## Picking a crystal by its formation energy among crystals that contain cadmium

Which of these 13 crystals that contain cadmium has a formation energy of -0.341 eV/atom, within 0.030 eV/atom? We calculate the formation energy one candidate at a time with rVV10 in the unnamed plane-wave code.

Here is the volume per atom of each candidate, as found in earlier calculations.

| candidate | structure | volume per atom (Å³) |
|---|---|---|
| CdAgSb3 | I4mm | 27.230 |
| CdAg2SnO4 | P4mm | 15.925 |
| CdSnTeSe2 | R3m | 27.675 |
| CdSnSeS | P4/mmm | 24.804 |
| Cd2SeS | P4/nmm | 22.591 |
| CdSnS2 | P-6m2 | 31.218 |
| CdAuSb3 | I4mm | 27.534 |
| CdAu2SnO4 | P4mm | 16.309 |
| Cd2TeSe | P4mm | 28.417 |
| CdSnTe2 | P-6m2 | 41.210 |
| CdCu2SnO4 | P4mm | 14.570 |
| CdZnS2 | P-6m2 | 25.466 |
| CdSnSe2 | P-6m2 | 34.602 |

For crystals that contain cadmium, earlier results point to a pattern: when the volume per atom is larger, the formation energy is mostly higher as well. We choose candidates with that in mind.

Starting with CdAg2SnO4, we get -0.572 eV/atom.

Too low, which points to a larger volume per atom. Cd2SeS, at 22.591 Å³, gives -0.555 eV/atom.

Below the target, so a larger volume per atom is next: Cd2TeSe with 28.417 Å³. Result: -0.356 eV/atom.

That matches the target -0.341 eV/atom within the tolerance, so this is the crystal we wanted.